Screening sheets that contain tin by minimum direct gap

In this exercise, the minimum direct gap of 13 sheets that contain tin is calculated one at a time with LDA in SIESTA 5.4.2 until one comes within 0.1 eV of 2.7 eV. For each candidate, the mean nearest-neighbour distance was obtained in earlier calculations. The values are collected here.

```
candidate                           form  mean nearest-neighbour distance (Å)
TiSnSe4                     single layer                               2.5797
ZrSn2S6                     single layer                               2.5562
ZnSn3O4                         2 layers                               2.0982
TiSn2S6                     single layer                               2.4873
SnBiSbTe4  parallel, Te over a deeper Te                               3.0663
HfSn2S6                     single layer                               2.5470
GeSnSe2S2                       2 layers                               2.5251
MgSn3O4                     single layer                               2.0961
ZnSnSe2       parallel, Se over a hollow                               2.5588
SnBrN                       single layer                               2.3322
SnO2                        single layer                               2.1068
GeSnSe4                     single layer                               2.6058
CdSnO2                      single layer                               2.1805
```

Earlier results for sheets that contain tin show that those with a larger mean nearest-neighbour distance mostly have a smaller minimum direct gap, and this guides the choice.

The first candidate is GeSnSe4, with a minimum direct gap of 0.4 eV. The result is too low, so the search moves to a smaller mean nearest-neighbour distance. For MgSn3O4, with 2.0961 Å, the value is 2.8 eV. The search among the candidates therefore ends with this crystal, whose result lies within the tolerance.